### Choosing the strain along [0001] under uniaxial stress that gives AuPdSn2 (P-3m1) its target density

Which strain along [0001] under uniaxial stress gives AuPdSn2 (P-3m1) a density of 10.672 g/cm³, within 0.006 g/cm³? Runs with PBEsol in VASP settle this. Restrict the search to -1, 0, +1 and +2 %, since these are the only settings at which runs can be carried out.

We start at 0 % and obtain 10.720 g/cm³. So far the result is too high, and stretching a crystal usually lowers its density. This points to +2 %, where we obtain 10.659 g/cm³. The results at 0 % and +2 % bracket the target. At +1 %, between them, we obtain 10.690 g/cm³. The target of 10.672 g/cm³ falls between the results for +1 % and +2 %, which are adjacent settings, yet neither result is within the tolerance. We therefore report the closest, +2 %, at 10.659 g/cm³. Linear interpolation between the two places the target at roughly +1.6 %.